Sought: the share of S replaced by Te at which GeSn3Se4S4 (single layer) has a formation energy of -0.17 eV/atom, within 0.01 eV/atom. Calculations with LDA in CP2K 2026.2. Of all settings, only 0, 25, 50, 75 and 100 % can be used for runs.

First run at 0 % gives -0.29 eV/atom.

With the value from the extreme setting too low, the search moves inward to 50 %, which gives -0.17 eV/atom. The search is complete after two runs, as this result lies within tolerance.